The task is to find, among 10 crystals of three elements, one with a mean nearest-neighbour distance of 2.521 Å, give or take 0.030 Å. Candidates are calculated one by one with PET-MAD-S 1.6 in UPET.

What we do know beforehand is the mean atomic mass of every candidate, as follows.

```json
[
  {"candidate": "ZrHfO4", "structure": "Pmma", "mean atomic mass (u)": 55.62},
  {"candidate": "ZrAl4C4", "structure": "P-3m1", "mean atomic mass (u)": 27.47},
  {"candidate": "ZnTlF3", "structure": "cubic perovskite", "mean atomic mass (u)": 65.35},
  {"candidate": "NbCo6W", "structure": "P4/mmm", "mean atomic mass (u)": 78.79},
  {"candidate": "AlBN2", "structure": "Pca2_1", "mean atomic mass (u)": 16.45},
  {"candidate": "NaBr2Cl", "structure": "P4/mmm", "mean atomic mass (u)": 54.56},
  {"candidate": "Ga3As2N", "structure": "Cmc2_1", "mean atomic mass (u)": 62.17},
  {"candidate": "CrW3O12", "structure": "Pmm2", "mean atomic mass (u)": 49.72},
  {"candidate": "Nb4CN2", "structure": "I4/mmm", "mean atomic mass (u)": 58.81},
  {"candidate": "In2SbAs", "structure": "R3m", "mean atomic mass (u)": 106.58}
]
```

Among crystals of three elements, a higher mean atomic mass has usually gone hand in hand with a larger mean nearest-neighbour distance. That pattern steers the search.

Beginning with CrW3O12, we obtain a mean nearest-neighbour distance of 1.766 Å. To bring the value up, the next choice has a higher mean atomic mass: In2SbAs, at 106.58 u, giving 2.690 Å. Since the value is above the target, a crystal with a lower mean atomic mass comes next. NbCo6W, whose mean atomic mass is 78.79 u, yields 2.512 Å. With that result, the search has found its crystal, after three runs.